### Search among crystals that contain gold for a target bulk modulus

A bulk modulus of 241.7 GPa, within 6.0 GPa, is the target of this search among 8 crystals that contain gold. For each candidate, the bulk modulus is obtained from a separate LDA calculation in the unnamed code. For each candidate, the formation energy obtained in earlier calculations is shown below.

| candidate | structure | formation energy (eV/atom) |
|---|---|---|
| AuPt | R-3m | 0.0278 |
| Mg4AgAu3 | Im-3m | -0.5466 |
| AuPt | WC type | 0.0498 |
| AuPt | CsCl type | 0.1235 |
| NiAuSn8 | C222 | -0.1405 |
| Mg4Ag3Au | Im-3m | -0.3660 |
| Cu3Au4PdSn4 | C2/m | -0.1768 |
| MnAlNiAu | Pmmm | -0.1905 |

The choice of candidates is guided by earlier results for crystals that contain gold, in which a higher formation energy mostly goes with a higher bulk modulus.

For NiAuSn8, the first candidate, the calculated bulk modulus is 70.2 GPa. A higher formation energy is sought in the next candidate because the last result lies below the target. This leads to AuPt (CsCl type), with 0.1235 eV/atom, which gives 243.2 GPa. With this result inside the tolerance, the crystal is identified as the one sought, after two runs.